The question is at which pressure the change in volume per atom of TaNbO4 (Cmmm) comes to -1.095 %, within 0.100 %. It is settled by PBEsol calculations run in VASP. We can run at 3, 6, 9 and 12 GPa, nothing in between.

At 9 GPa the result is -3.159 %.

This falls short, and the right direction is not yet known. A second run at 6 GPa gives -2.165 %.

By a straight line through the last two points, the target lies at about 2.8 GPa. The run at 3 GPa, the closest setting available, gives -1.113 %.

Close enough to -1.095 %, and the search stops here.

The runs, in the sequence they were carried out:

| pressure (GPa) | change in volume (%) |
|---|---|
| 9 | -3.159 |
| 6 | -2.165 |
| 3 | -1.113 |